We search 15 crystals that contain lead for a shear modulus of 15 GPa, within 2 GPa, calculating one candidate at a time with MACE-MPA-0 in MACE.

From earlier calculations, the formation energy of each candidate is already known, and the values are listed below.

```
candidate            formation energy (eV/atom)
HfTiPb2O6 (Fm-3m)                         -2.57
Ge3Pb (Cm)                                 0.15
Si10GePb (Cm)                              0.12
PbBiO2 (P6_3/mmc)                         -0.96
Pb6SeS5 (P-3m1)                           -0.55
Li2PbO3 (Cmc2_1)                          -1.54
Pb2SeS (P2_1/m)                           -0.56
GeSnPb2Se4 (P4/mmm)                       -0.41
ZrHfPb2O6 (R3m)                           -2.66
SrMnPbBi (I4/mmm)                         -0.17
CdPb3Se4 (C2/m)                           -0.54
Ba2Zr3PbO9 (P4/mmm)                       -3.10
Ti2SnPb3O9 (Pm)                           -2.16
MgSnPb2Te4 (P2/m)                         -0.49
BaAl2PbO6 (P4/mmm)                        -2.31
```

Within crystals that contain lead, those with a higher formation energy have in earlier results mostly shown a lower shear modulus, so the formation energy serves as a guide when choosing among the candidates.

For the first candidate, GeSnPb2Se4, the calculation gives 23 GPa.

The value is too high. A higher formation energy should help, so we take Si10GePb, whose formation energy is 0.12 eV/atom, and obtain 37 GPa.

The result for Si10GePb moved away from the target, against the rule of thumb, so the formation energy is not all that counts. The search continues nonetheless. Since the result is above the target, we turn to a crystal with a higher formation energy, namely Ge3Pb (0.15 eV/atom). It gives 16 GPa.

This is the crystal we were looking for, so the search ends here after three runs.